## Finding a crystal with a wanted net spin moment per atom among crystals of four elements

Which of 12 crystals of four elements has a net spin moment per atom of 1.54 μB, within 0.04 μB? We calculate the net spin moment per atom for one candidate at a time with PW91 in SIESTA. The structures were relaxed beforehand with PBE.

Each candidate's density of states near the Fermi level, taken from earlier calculations:

| candidate | DOS within 0.2 eV of the Fermi level (states/eV per atom) |
|---|---|
| La2TiFeO6 (P4/mmm) | 0.30 |
| Fe2Ni3Pd2Ru (Pmm2) | 0.95 |
| HfTi2PbO6 (R32) | 0.43 |
| MgZnFeNi (Pmm2) | 0.55 |
| FeNiPdIr (Pmmm) | 0.87 |
| MnInNiSn (F-43m) | 0.43 |
| ScMn5Sn2C2 (I4/mmm) | 0.77 |
| Ba2LaIrO6 (Fm-3m) | 0.36 |
| Sr2HfRuO6 (I4/m) | 0.28 |
| Mn6FeIrN2 (Fm-3m) | 1.20 |
| TiTaPb2O6 (P4/mmm) | 0.31 |
| La2AlCo2As (P4mm) | 0.65 |

In crystals of four elements, a higher density of states near the Fermi level tends to come with a larger net spin moment per atom. Earlier results show this, and it steers the next pick.

The first candidate is MnInNiSn. Its net spin moment per atom comes out as 1.00 μB.

That is too low. So we take a crystal with a higher density of states near the Fermi level: ScMn5Sn2C2, at 0.77 states/eV per atom. It gives 1.56 μB.

This is the crystal we looked for.